At what pressure does KYMgN2 (P-4m2) reach a lattice parameter a of 4.021 Å, to within 0.003 Å? Calculations with LDA in CP2K 2026.2 can settle this. The settings available are 0, 1, 2, 3 and 4 GPa. No other values can be run.

The first run, at 0 GPa, gives 4.075 Å. At this point the result is too high. The physics helps here: pressure usually shortens the lattice parameters. So 1 GPa is the sensible next step, and it returns 4.056 Å. From the last two results, a straight line hits the target at roughly 2.8 GPa. The nearest setting, 3 GPa, gives 4.022 Å. That meets the target within the tolerance, and the search ends here.